Pressure needed for a chosen lattice parameter a in AlInAs2 (P-3m1)

We look for the pressure at which AlInAs2 (P-3m1) has a lattice parameter a of 3.953 Å. A deviation of up to 0.004 Å is accepted. Each run is an rVV10 calculation with the unnamed plane-wave code. The list of possible settings is fixed: 0, 1, 2 and 3 GPa. Runs at other settings are not possible.

Run 1 is at 0 GPa and gives 4.029 Å.

So far the result is too high. From physics, pressure usually shortens the lattice parameters. The next setting is chosen on the side this points to. 1 GPa gives 4.002 Å.

A straight line through the last two runs reaches the target at about 2.8 GPa. The nearest available setting is 3 GPa, which gives 3.952 Å.

This value is close enough to the target of 3.953 Å. The search took three runs.